### Determination of the biaxial strain in the (001) plane at which GeSn3Se3S5 (Pm) attains a given mean nearest-neighbour distance

Calculations with PBE+D3(BJ) in VASP are used to determine the biaxial strain in the (001) plane at which the mean nearest-neighbour distance of GeSn3Se3S5 (Pm) equals 2.568 Å, within 0.001 Å. Calculations can be carried out at the following settings only: -0.8, 0, +0.8 and +1.6 %.

At 0 %, the calculation yields 2.561 Å. It is known that stretching a crystal usually moves its atoms apart. With the current value too low, the setting is therefore moved to +1.6 %, and 2.577 Å is obtained. A straight line through the last two runs reaches the target at about +0.70 %. The nearest available setting is +0.8 %, which gives 2.568 Å. The result agrees with the target within the tolerance, so the search is stopped after three runs.

A summary of all runs is given in the following table, arranged in the order in which they were made.

```
strain (%)  mean nearest-neighbour distance (Å)
0                                         2.561
1.6                                       2.577
0.8                                       2.568
```